At which biaxial strain in the (110) plane does CsSnBr3 (cubic perovskite) attain a band gap of 0.63 eV, to within 0.01 eV? This was determined from r2SCAN calculations performed with VASP. Calculations are available only at the following settings: -1, -0.5, 0, +0.5 and +1 %.

At 0 %, the calculation gives 0.69 eV. The result is too high. Because one run does not reveal the trend, a further calculation at +0.5 % was carried out, giving 0.70 eV. Since the last step increased the deviation, we turned to the other side, at −0.5 %, which gives 0.63 eV. With the target of 0.63 eV reproduced within the tolerance, the search is complete.